Finding the biaxial strain in the (0001) plane that gives GaInP2 (P3m1) a chosen mean nearest-neighbour distance

Runs with r2SCAN in VASP are used to find the biaxial strain in the (0001) plane that brings the mean nearest-neighbour distance of GaInP2 (P3m1) to 2.4050 Å, within 0.0010 Å. The choice is limited to -1.5, -0.75, 0, +0.75 and +1.5 %, since runs are possible only there.

At 0 %, the first run gives 2.4126 Å.
So far the result is too high, and stretching a crystal usually moves its atoms apart. The search therefore continues with -0.75 %, giving 2.4057 Å.
The search therefore ends, since the result is within the tolerance.